# Reaching a target mean nearest-neighbour distance in AlCo2Si2 (P-3m1) by adjusting the thickness of a film with (0001) faces

This section asks what thickness of a film with (0001) faces brings the mean nearest-neighbour distance of AlCo2Si2 (P-3m1) to 2.288 Å. A tolerance of 0.001 Å applies, and the calculations use MACE-MPA-0 in MACE. Runs can be carried out at 4.6, 9.3, 13.9 and 18.5 Å, and at no other setting.

A first run at 4.6 Å gives 2.312 Å. The opening run, at an outermost setting, returned a value above the target. All remaining candidates lie on one side of it. The search continues with 9.3 Å, which gives 2.293 Å. The last change brought the value closer without reaching the target. A further step to 18.5 Å gives 2.288 Å. This meets the target of 2.288 Å within the tolerance. Three runs were needed in total.